At which share of Na replaced by K does the lattice parameter a of NaI (rock salt) come to 6.6030 Å, within 0.0300 Å? This is answered with calculations using PBEsol in VASP 6.6.1. At settings other than 0, 25, 50, 75 and 100 %, no runs could be done.

A first run at 75 % results in 6.8890 Å. Too high so far, and with only one run the direction is not known. A second run at 100 % gives 7.0148 Å. The last two runs give a linear estimate of about 18 %. The nearest setting to this is 25 %, where the result is 6.5876 Å. The difference from the target is within the tolerance, and the search was complete after three runs.